For TiH2 (I4/mmm), we look for the pressure that brings the electron mean free path at 300 K to 7.99 nm, to within 0.10 nm, using PBEsol calculations in the unnamed plane-wave code. Runs can be done only at 0, 2.5, 5 and 7.5 GPa, and at no other settings.

At 5 GPa, the first result is 8.66 nm. The value is too high so far. One run is not enough to tell which direction helps, so we try 2.5 GPa next, which gives 8.01 nm. This result is within tolerance, and the search is done.